How biaxial strain in the (001) plane controls the band gap of CaBHO3 (P2_1/c)

For CaBHO3 (P2_1/c), the band gap depends on biaxial strain in the (001) plane. Which value gives 5.30 eV, within 0.01 eV? RPBE+D3 calculations in GPAW decide. The structures were relaxed beforehand with PBE, a different method. We may pick from -2, -1, 0, +1 and +2 %. No other setting can be run.

The first run, at 0 %, gives 5.24 eV. This falls short of the target. A single point cannot show the way. At +2 %, the second run gives 5.16 eV. Wrong direction. We turn around and try -2 %, which gives 5.30 eV. Target reached: -2 % gives 5.30 eV. The search needed three runs.